We determine the biaxial strain in the (0001) plane at which the density of AlGa2N3 (R3) reaches 4.882 g/cm³ within 0.010 g/cm³, using PBE calculations in VASP 6.6.1. Within this study, simulations are restricted to -1.2, 0, +1.2 and +2.4 %.

We start at 0 % and obtain 5.068 g/cm³. At this stage the result is too high. It is known that stretching a crystal usually lowers its density. The search therefore moves to +1.2 %, which yields 4.976 g/cm³. The linear estimate from the last two runs is about +2.4 %. At +2.4 %, nearest to it, the result is 4.887 g/cm³. Agreement with the target of 4.882 g/cm³ is within the tolerance, which concludes the search after three runs.